# Finding the pressure at which K5AuI2O2 (Pbam) has the desired band gap

At what pressure does the band gap of K5AuI2O2 (Pbam) reach 2.054 eV, within 0.020 eV? This is determined by calculations with PBEsol in Quantum ESPRESSO. Runs may be made at 0, 1, 2 and 4 GPa. No other settings are possible.

The search begins at 1 GPa, with a result of 2.210 eV.

Since the result lies above the target and the direction is not yet known, a second run is made at 2 GPa, giving 2.328 eV.

By a linear estimate from the last two runs, the target lies near -0.3 GPa. The closest available setting, 0 GPa, gives 2.067 eV.

This agrees with the target of 2.054 eV within the tolerance. The search stops.

The following table gives every run described so far, in order of execution.

| pressure (GPa) | band gap (eV) |
|---|---|
| 1 | 2.210 |
| 2 | 2.328 |
| 0 | 2.067 |